### Finding the shear strain between [1-100] and [11-20] that gives CoPtO2 (R-3m) a chosen mean nearest-neighbour distance

Here the task is to find the shear strain between [1-100] and [11-20] that brings the mean nearest-neighbour distance of CoPtO2 (R-3m) to 1.9041 Å, with a tolerance of 0.0006 Å. The runs are done with PBEsol in Quantum ESPRESSO. Runs are possible at 0, +1.5, +3 and +4.5 %, and at no other settings.

The first run, at 0 %, gives 1.9114 Å.

My first run used a setting at one end of the range, and the value came out too high. That leaves settings on one side only, so I try +3 % next, which gives 1.9054 Å.

Right direction, too small a step. Moving on to +4.5 %, I find 1.9025 Å.

I end the search without a match. Settings +3 % and +4.5 % bracket 1.9041 Å, yet both miss it by more than the tolerance. I report +3 %, the closer one, with 1.9054 Å, and note that linear interpolation puts the target near +3.7 %.